# Search over biaxial strain in the (001) plane for a target maximum zone-centre phonon frequency without LO shift in BN (zinc blende)

At which biaxial strain in the (001) plane does the maximum zone-centre phonon frequency without LO shift of BN (zinc blende) come to 1078.2 cm⁻¹, within 4.0 cm⁻¹? We answer this with calculations using PBE in CP2K. We restrict the calculations to the settings -2, -1, 0, +1 and +2 %, since the setup admits no others.

We start at 0 % and obtain 1034.6 cm⁻¹.
This is too low, and one run does not show which way to go, so we make a second run at +1 %. It gives 1021.1 cm⁻¹.
Wrong direction. The next run goes to -1 %, on the opposite side, and returns 1057.4 cm⁻¹.
From a linear estimate through the last two points, the target lies at about -2.1 %. At the nearest setting, -2 %, we find 1079.5 cm⁻¹.
This is close enough to the target of 1078.2 cm⁻¹, and the protocol ends after four runs.